For Zn2AgBO4 (I-42m), which thickness of a film with (100) faces brings the band gap to 1.493 eV, within 0.020 eV? We calculate it with r2SCAN, using VASP 6.6.1. The available runs are at 4.7, 7.1, 9.5 and 11.8 Å only.

At 9.5 Å the result is 1.073 eV. That is too low. One run does not tell us which way to go, so we try 11.8 Å next and get 1.048 eV. We stepped the wrong way, so we turn around to 7.1 Å. The result is 1.088 eV. Good direction, not there yet. Going further to 4.7 Å gives 1.494 eV. 1.494 eV at 4.7 Å is close enough to 1.493 eV, reached after four runs.

The table below lists every run described above, in the order they were made.

| thickness (Å) | band gap (eV) |
|---|---|
| 9.5 | 1.073 |
| 11.8 | 1.048 |
| 7.1 | 1.088 |
| 4.7 | 1.494 |